## Screening crystals that contain magnesium for a target bulk modulus

Using MACE-MPA-0 in MACE 0.3.16, candidates from 16 crystals that contain magnesium are calculated one after another until one has a bulk modulus of 55.66 GPa, within 4.00 GPa.

For each candidate, the volume per atom from earlier calculations is as follows.

```
candidate	structure	volume per atom (Å³)
MgGa2SnN4	Pm	13.062
MgCdAg2	Heusler	18.880
MgSe	zinc blende	27.088
MgMoPb2O6	Fm-3m	13.044
GdMg	CsCl type	27.926
Mg2HgS3	P6_3mc	24.539
MgZnSiS4	Imma	18.994
YMgNO	P4/mmm	12.730
MgCu2GeSe2S2	C2	21.505
Ca2MgSe3	Immm	24.800
BaMgPt6O8	Pm-3	12.680
MgAl2N2	R-3m	11.242
Mg3Zn4O7	R3m	12.330
Mg2SnO4	spinel	11.621
MgZnSnO4	Pmc2_1	11.910
Na2MgSi2O6	R-3	12.451
```

Among crystals that contain magnesium, a larger volume per atom has mostly gone with a lower bulk modulus in earlier results, and the choice follows this. The first candidate is MgZnSiS4. Its bulk modulus comes out at 77.89 GPa. Too high. Next comes MgCu2GeSe2S2, with a larger volume per atom of 21.505 Å³, giving 61.65 GPa. Too high, so next is Mg2HgS3, with its larger volume per atom (24.539 Å³). It comes out at 53.79 GPa. This is the crystal the search was for, and no further candidate is checked.